**Finding the thickness of a film with (001) faces that gives MgS (rock salt) a chosen mean nearest-neighbour distance**

For MgS (rock salt), which thickness of a film with (001) faces gives a mean nearest-neighbour distance of 2.5433 Å? Within 0.0009 Å is close enough. Calculations with MACE-MPA-0+D3(BJ) in MACE will tell. The available settings are 7.8, 10.4, 13.1 and 15.7 Å. No others can be run.

A first calculation at 13.1 Å gives 2.5384 Å. The value is below the target. To find out which way to move, we add a run at 15.7 Å. This gives 2.5438 Å. That lies within the tolerance. The search is complete after two runs.